For Co5Ru (Amm2), the biaxial strain in the (100) plane was sought at which the in-plane stress equalled 12.26 GPa to within 2.00 GPa. The runs used PBEsol in VASP. The workflow allowed runs at -3, -1.5, +1.5 and +3 % and at no other settings.

At -1.5 %, the first run gave -8.66 GPa. The run left the value too low. As more stretching needs more tensile stress, the setting was moved to +3 %, and the result was 13.17 GPa.

This met the tolerance, and no further runs were needed. In total, two runs were made. An interpolation between the runs placed the exact value of 12.26 GPa at about +2.81 %.